This section determines the strain along [0001] under uniaxial stress for which CsSbP2O8 (P-3) attains a volume per atom of 15.829 Å³, to within 0.010 Å³, using optB88-vdW calculations in CP2K 2026.2. Only the settings -1.6, -0.8, 0, +0.8 and +1.6 % are available for the runs.

Starting at 0 %, the calculation returns 15.758 Å³. Stretching a crystal usually gives it more volume, as is known from physics. With the current value too low, this fixes the side on which the next setting lies, and +1.6 % was therefore run. Its result was 15.920 Å³. A linear estimate from the last two points puts the target at roughly +0.70 %. The next run is therefore made at +0.8 %, the nearest available setting, and gives 15.830 Å³. This is close enough to the target to end the search, which took three runs in total.

The runs discussed so far are summarised in the table below, which keeps the order in which they were performed.

```
strain (%),volume per atom (Å³)
0,15.758
1.6,15.920
0.8,15.830
```